# A crystal with the target band gap among crystals of space group P3m1

This section describes how I searched 10 crystals of space group P3m1 for a band gap of 1.305 eV (within 0.060 eV), computing the band gap for each candidate in turn with PBEsol+D3(BJ) in Quantum ESPRESSO 7.5. Before these calculations, I relaxed all structures with PBEsol. The table below gives the known mean atomic mass for every candidate.

| candidate | mean atomic mass (u) |
|---|---|
| AlGaInSb3 | 96.13 |
| Zn3SeS2 | 56.54 |
| Zn6TeSeS4 | 60.59 |
| Mg3ZnSiGeO8 | 26.21 |
| Ga6As5P | 68.66 |
| MgCdTeSe | 85.82 |
| In6As5P | 91.21 |
| GaInSbAs | 95.31 |
| Zn2SeS | 60.45 |
| AlGaInAs3 | 72.72 |

For crystals of space group P3m1, earlier calculations show that the band gap mostly falls as the mean atomic mass rises: a higher mean atomic mass usually comes with a smaller band gap. This guided my choice. The first candidate is AlGaInAs3, whose band gap comes out as 0.149 eV. The value is below the target. Moving to a lower mean atomic mass, I calculated Zn3SeS2, whose mean atomic mass is 56.54 u, and found 1.520 eV. A linear estimate from the last two points gives a mean atomic mass of about 59.08 u, so I chose Zn2SeS, whose mean atomic mass of 60.45 u is the nearest among the remaining candidates. This gives 1.469 eV. Because this is too high, I picked Zn6TeSeS4 next, with a higher mean atomic mass (60.59 u). The calculation yields 0.174 eV. Based on the results so far and the rule that guided the search, the crystal I was looking for should have a mean atomic mass between 60.45 u and 60.59 u. None of the candidates I had not yet tried falls in that range, so I ended the search after four runs. The closest result was that of Zn2SeS, with 1.469 eV.